The task: find one of 9 crystals that contain carbon whose shear modulus is 136.23 GPa, within 5.00 GPa. We calculate candidates one by one with PET-OMAD-S in UPET.

For each candidate, earlier calculations provide the formation energy. We list these values below.

```
candidate  structure  formation energy (eV/atom)
Zr3SnC4        P-43m                        0.10
Sn9C              Cm                        0.28
HfNbC2        P4/nmm                       −0.84
Ta2NbMoC4         Cm                       −0.48
Ge7Sn3C2          Cm                        0.43
TiAlMoC        P-6m2                       −0.55
ZrHfC2        P4/mmm                       −0.97
Mg3B5C          Amm2                       −0.13
TiMoCN          P3m1                       −0.65
```

The choice follows a trend from earlier results for crystals that contain carbon: a higher formation energy mostly comes with a lower shear modulus.

First we calculate Ge7Sn3C2. We get 34.70 GPa. This is too low. So we pick a crystal with a lower formation energy: Ta2NbMoC4, with −0.48 eV/atom. It gives 156.94 GPa. This is too high. So we pick a crystal with a higher formation energy: Mg3B5C, with −0.13 eV/atom. It gives 137.91 GPa. This crystal fits the target of 136.23 GPa. We end the search here.